**Dependence of the band gap of CdZnS2 (P3m1) on the biaxial strain in the (10-10) plane**

The aim is to find the biaxial strain in the (10-10) plane at which the band gap of CdZnS2 (P3m1) reaches 2.067 eV, within 0.020 eV. Calculations with HSE06@PBE in GPAW 26.7.0 are used to answer this. The atomic positions and cell shapes were optimized in advance with another method, PBEsol. Calculations are available only at the settings 0, +1, +2 and +3 %.

Starting at 0 %, the calculation produces 2.322 eV. First run: extreme setting, value too high. Only the settings on one side remain, so +2 % comes next. Result: 2.128 eV. From the last two runs, a linear estimate puts the target at roughly +2.6 %. At +3 %, the nearest setting available, the result is 2.027 eV. Between the neighbouring settings +2 % and +3 %, the result passes the target of 2.067 eV, but neither setting gives a value within the tolerance. The closest result, 2.027 eV, belongs to +3 %. A linear estimate between the two puts the target at about +2.6 %.